**Finding the biaxial strain in the (010) plane that gives TaNbP2 (Imm2) a target maximum zone-centre phonon frequency without LO shift**

The goal is a maximum zone-centre phonon frequency without LO shift of 312.46 cm⁻¹, within 1.00 cm⁻¹, for TaNbP2 (Imm2), and the setting we vary is the biaxial strain in the (010) plane. All runs use SevenNet-0 in SevenNet. The settings open to us are -2.4, -1.2, 0, +1.2 and +2.4 %, and no runs are possible in between.

Starting from 0 %, the result is 317.21 cm⁻¹.

The value is too high, and one run cannot show which direction helps, so we add a run at +1.2 %, giving 312.30 cm⁻¹.

This meets the tolerance, and the search is finished.